We calculate the strain normal to the plane of CaZrNi4Ge4 (C2/m) with PET-OMat-S in UPET at several values of the biaxial strain in the (100) plane until it equals 0.60 % within 0.10 %. The available settings are -1, -0.5, +0.5 and +1 %, and no others.

The first run, at +0.5 %, gives -0.49 %. A crystal that is stretched in a plane usually gets thinner across it. With the value too low, the search moves to -0.5 %, which gives 0.57 %. This matches 0.60 % within the tolerance. The search ends after two runs.